Calculations with PBEsol in VASP are used to identify the biaxial strain in the (001) plane that brings the volume per atom of NbN (I4_1md) to 10.853 Å³, within 0.040 Å³. The set of permitted settings comprises -2.4, -1.2, 0, +1.2 and +2.4 % and nothing beyond these.

The first run, at 0 %, gives 10.650 Å³. The result so far is too low. The relation that stretching a crystal usually gives it more volume determines the side on which the search continues, and the calculation at +2.4 % yields 11.046 Å³. According to a linear estimate from the last two runs, the target lies at about +1.2 %. The calculation is carried out at +1.2 %, the nearest available setting, and produces 10.847 Å³. The result is therefore close enough to the target of 10.853 Å³, and the search ends after three runs.